The mean nearest-neighbour distance of Al7Pt3WMo (P312) as a function of biaxial strain in the (11-20) plane

Using PBE in VASP 6.6.1, we search for the biaxial strain in the (11-20) plane that gives Al7Pt3WMo (P312) a mean nearest-neighbour distance of 2.667 Å, within 0.004 Å. The settings available for the runs were -4.5, -3, -1.5 and 0 %, and no others.

We start at 0 %, which gives 2.693 Å. The value so far is too high. Since stretching a crystal usually moves its atoms apart, the next setting should lie on the side that corrects this, so we try −3 %, which gives 2.639 Å.

A linear estimate from the last two runs puts the target near −1.4 %, so we run at −1.5 %, the closest setting available, and get 2.666 Å. Since the result now agrees with the target within the tolerance, no further runs are needed.